For BaSrTi2O6 (P4/mmm), the strain along [001] under uniaxial stress is varied until the mean nearest-neighbour distance lies within 0.001 Å of 2.128 Å. The mean nearest-neighbour distance at each setting is calculated with PET-MAD-S 1.6 in UPET. Runs are available only at -1, -0.5, 0, +0.5 and +1 %.

We begin at 0 % and obtain 2.126 Å. Because stretching a crystal usually moves its atoms apart, a value that is too low calls for a move toward +1 %. That run gives 2.131 Å.

A straight line through the last two runs reaches the target at about +0.40 %. The nearest available setting, +0.5 %, gives 2.128 Å. This is within the tolerance, and the search ends.